The question here is which of 10 crystals that contain scandium has an effective hole mass of 2.179 mₑ, to within 0.070 mₑ. I calculated the effective hole mass of the candidates one after another with PBE, using the unnamed plane-wave code.

The following table gives the previously calculated band gap for each candidate.

```
candidate,band gap (eV)
LuScAl2O6 (P2_1/c),3.017
ScGaSi2O7 (C2),4.028
YScNb2O8 (P2),3.560
Sc3Al2N5 (C2/m),0.683
ScInSi2O7 (C2),3.496
Sc3InN4 (R-3m),0.694
Sc4Al3InN8 (C2/m),1.067
ScAlO3 (P4/mbm),2.215
Sc4S3O3 (R32),1.378
Li2ScAlO4 (P-3m1),3.496
```

Among crystals that contain scandium, a larger band gap has in earlier calculations mostly gone together with a larger effective hole mass, and I relied on this to choose the next candidate. My first calculation was for ScAlO3, giving 0.690 mₑ. With the result too low, I selected ScGaSi2O7, which has a larger band gap of 4.028 eV. It yielded 2.236 mₑ. This agrees with 2.179 mₑ within the tolerance, so no further candidates needed to be examined.